The aim is to find which of 8 crystals that contain lead has a Debye temperature of 274 K, within 10 K. The Debye temperature is calculated for one candidate at a time with PET-OMat-S in UPET 0.3.1. For each candidate, the volume per atom from earlier calculations is given below.

| candidate | structure | volume per atom (Å³) |
|---|---|---|
| CaPbBi2 | P4/mmm | 31.2 |
| LaPb2BiO6 | R-3 | 17.2 |
| Sc3PbC | Pm-3m | 19.0 |
| Al2SnPbO6 | Fm-3m | 10.9 |
| Ge2Sn3Pb | P3m1 | 33.6 |
| Cs4CdPb3Br12 | Im-3m | 41.3 |
| Sn3PbS4 | Pm-3m | 25.5 |
| Fe3Ge2Pb | P6/mmm | 15.9 |

The candidates are crystals that contain lead. For such crystals that contain lead, earlier results link a larger volume per atom with a lower Debye temperature in most cases. The choice relies on this link.

Al2SnPbO6 is calculated first and gives 488 K. To bring the value down, Sn3PbS4 is calculated next, with a larger volume per atom of 25.5 Å³. It yields 241 K. To bring the value up, Sc3PbC is calculated next, with a smaller volume per atom of 19.0 Å³. It yields 432 K. Result of the search: no match. To meet the target of 274 K, the wanted crystal should have a volume per atom between 19.0 Å³ and 25.5 Å³, judging from the computed values and the rule used to choose candidates. No untried candidate lies in this range. The best result was 241 K, for Sn3PbS4.